Which of the crystals of space group Pmn2_1 that contain oxygen reaches the wanted band gap

This search goes through 9 crystals of space group Pmn2_1 that contain oxygen until one reaches a band gap of 4.452 eV within 0.100 eV. Calculations use r2SCAN in Quantum ESPRESSO, one candidate at a time. The geometries used here were relaxed with PBEsol in a separate step. The mean atomic mass of each candidate is already known:

```
candidate  mean atomic mass (u)
TaNbO5                       51
BeCdO2                       38
ZnBeO2                       27
RhIrO4                       60
RuSO                         50
Li3VO4                       17
KLaC2O6                      30
KLaSiCO6                     31
YTi2AuO6                     48
```

Earlier results for crystals of space group Pmn2_1 that contain oxygen show that those with a higher mean atomic mass mostly have a smaller band gap. This guides the choice of the next candidate.

The search begins with ZnBeO2, whose band gap is 2.958 eV. That is too low, so a crystal with a lower mean atomic mass comes next: Li3VO4, with a mean atomic mass of 17 u. It gives 4.526 eV. This is the crystal the search was looking for.